At which pressure does the Fermi velocity of TaVN2 (P4/mmm) come to 4.93 ×10⁵ m/s, within 0.01 ×10⁵ m/s? We answer this with LDA calculations in Elk. All structures had been relaxed with PBEsol before this step. The search is limited to the settings 0, 2.5, 5 and 10 GPa.

First run: at 0 GPa, the value is 4.89 ×10⁵ m/s. An extreme setting was tried first. The value there is too low. Only one direction is left open. Setting 5 GPa is run next. It yields 4.97 ×10⁵ m/s. A linear estimate puts the target at about 2.5 GPa. The closest setting we can use is 2.5 GPa. This yields 4.93 ×10⁵ m/s. That lies within the tolerance. The search took three runs.